## Which of the crystals that contain sulfur reaches a target mean nearest-neighbour distance

Calculations with PET-MAD-S 1.6, run in UPET, are made one candidate at a time to find which of 10 crystals that contain sulfur reaches a mean nearest-neighbour distance of 2.7648 Å, within 0.0200 Å. For every candidate, the mean atomic mass is known in advance and given below.

| candidate | mean atomic mass (u) |
|---|---|
| ZnGeS2 (R-3m) | 51 |
| MgBe4Se4S (Imm2) | 41 |
| Ga2In2SeS3 (Pm) | 68 |
| ScBS3 (R-3c) | 30 |
| Be4SnSe4S (Imm2) | 50 |
| ZrZnCu2S4 (I-42m) | 51 |
| Li4SO (P4/mmm) | 13 |
| Cd10Te8SeS (Cm) | 113 |
| HgPb3S4 (P-43m) | 119 |
| Ge4Te3SeS4 (R3m) | 73 |

Earlier results for crystals that contain sulfur show that those with a higher mean atomic mass mostly have a larger mean nearest-neighbour distance. This guides the choice of candidates. The search begins with MgBe4Se4S. Its mean nearest-neighbour distance is 2.2458 Å. To bring the value up, the search moves to a higher mean atomic mass. With 113 u, Cd10Te8SeS is chosen, and it gives 2.7588 Å. The result is close enough to 2.7648 Å, so this crystal is the one the search was looking for.